This part of the data set asks which of 12 crystals of space group I-4m2 has an effective electron mass of 0.120 mₑ, within 0.030 mₑ. The effective electron mass is calculated for one candidate at a time with PBE in Quantum ESPRESSO. For each candidate, the minimum direct gap is already known from previous calculations. These values are listed below.

```json
[
  {"candidate": "B3AsN2", "minimum direct gap (eV)": 1.0},
  {"candidate": "Al2GaAs2P", "minimum direct gap (eV)": 1.3},
  {"candidate": "Zn4CdSe5", "minimum direct gap (eV)": 0.9},
  {"candidate": "Si4SnC5", "minimum direct gap (eV)": 1.2},
  {"candidate": "Zr2SiSnO8", "minimum direct gap (eV)": 3.4},
  {"candidate": "La3Ge2N3O4", "minimum direct gap (eV)": 0.9},
  {"candidate": "ZrGeO4", "minimum direct gap (eV)": 3.2},
  {"candidate": "Ga2InAsP2", "minimum direct gap (eV)": 0.5},
  {"candidate": "Al3Ga2As5", "minimum direct gap (eV)": 1.0},
  {"candidate": "Zr2TiSiO8", "minimum direct gap (eV)": 3.5},
  {"candidate": "Mg5Se3S2", "minimum direct gap (eV)": 2.7},
  {"candidate": "Al2GaSbAs2", "minimum direct gap (eV)": 0.8}
]
```

For crystals of space group I-4m2, the minimum direct gap and the effective electron mass have mostly risen together in earlier results. Those with a larger minimum direct gap tend to have a larger effective electron mass, and this guides the choice.

Mg5Se3S2 is calculated first, with a result of 0.223 mₑ. That is above the target. The next candidate therefore has a smaller minimum direct gap: Al2GaAs2P, at 1.3 eV, which gives 0.123 mₑ. With this result the search is complete. It took two runs in total.